Which pressure gives IrOsSe4 (P2/m) the lattice parameter a we want

The question is at which pressure the lattice parameter a of IrOsSe4 (P2/m) reaches 5.17 Å, within 0.01 Å. I answered it with rVV10 calculations in the unnamed plane-wave code. The runs are limited to 0, 1, 2 and 3 GPa.

Starting at 0 GPa, I got 5.31 Å. The current value is too high. The relevant fact here is that pressure usually shortens the lattice parameters. Following it, the next setting is 2 GPa. That run gives 5.21 Å. A straight line through the last two runs reaches the target at about 2.8 GPa. The nearest available setting is 3 GPa, which gives 5.17 Å. This one is within the tolerance. The search is finished.